Solution sheet: biaxial strain in its plane and the band gap of ZrHfS4 (single layer)

At which biaxial strain in its plane does the band gap of ZrHfS4 (single layer) reach 1.14 eV, within 0.02 eV? Calculations with PBEsol in GPAW answer this. The choice of setting is limited to -1, 0, +1 and +2 %.

The calculation at 0 % comes first. It gives 1.03 eV. The result is too low. To find which way to go, the next run is at +2 %. It gives 1.27 eV. From the last two runs, a straight line puts the target at about +0.9 %. The nearest setting is +1 %. There we get 1.15 eV. The result is close enough to 1.14 eV. The search ends after three runs.